Going through crystals of space group P3m1 that contain iridium to hit a chosen density of states near the Fermi level

Which of these 9 crystals of space group P3m1 that contain iridium has a density of states near the Fermi level of 0.53 states/eV per atom, within 0.02 states/eV per atom? We find out by calculating density of states near the Fermi level for one candidate after another with WC in FLEUR. For the structures, we started from ones relaxed with PBEsol. The table below gives the mean atomic mass for all candidates, known in advance.

```
candidate  mean atomic mass (u)
Al2RhIr                      87
CuIr                        128
Al3NiRhIr                    72
Pt2RhIr                     171
CoIr                        126
IrTeO                       112
Ag2RhIr                     128
AlRhIr                      107
Cu2RhIr                     106
```

For crystals of space group P3m1 that contain iridium, a higher mean atomic mass has mostly gone with a higher density of states near the Fermi level in earlier results, so that's a useful guide here.

The first candidate is AlRhIr, which gives 0.85 states/eV per atom.

The value being too high, the search turns to Al3NiRhIr, which has a lower mean atomic mass (72 u). Its calculated value is 0.53 states/eV per atom.

This crystal fits, and the search ends after two runs.